The maximum atomic spin moment of crystals with the Heusler structure: a targeted screening

This search looks among 12 crystals with the Heusler structure for one whose maximum atomic spin moment is 4.20 μB within 0.10 μB, calculating candidates one by one with r2SCAN+rVV10 in the unnamed plane-wave code. Values of the density of states near the Fermi level from earlier calculations are available for all candidates and appear in the table that follows.

| candidate | DOS within 0.2 eV of the Fermi level (states/eV per atom) |
|---|---|
| TmInAu2 | 2.291 |
| TmInFe2 | 2.340 |
| MnAg2Sn | 0.243 |
| TiMnRh2 | 0.276 |
| LuMnRh2 | 0.453 |
| Li2TmIn | 2.215 |
| AlFeCo2 | 0.273 |
| MnNi2Sn | 0.519 |
| MnRh2Sn | 0.293 |
| TmInAg2 | 2.307 |
| AlFe2Mo | 0.784 |
| AlCo2Mo | 0.562 |

For crystals with the Heusler structure, earlier results indicate that the maximum atomic spin moment is mostly smaller where the density of states near the Fermi level is higher, and the search made use of this.

The first candidate is LuMnRh2, whose maximum atomic spin moment comes out as 4.03 μB.

With the result too low, the search moves to MnRh2Sn, whose density of states near the Fermi level of 0.293 states/eV per atom is lower, and obtains 4.00 μB.

The result for MnRh2Sn moved away from the target, against the rule of thumb, so the density of states near the Fermi level is not all that counts. The search continues. Since the result lies below the target, we turn to a crystal with a lower density of states near the Fermi level, namely MnAg2Sn (0.243 states/eV per atom), which yields 4.24 μB.

Its value matches the target of 4.20 μB within the tolerance, so this crystal is the one the search was looking for.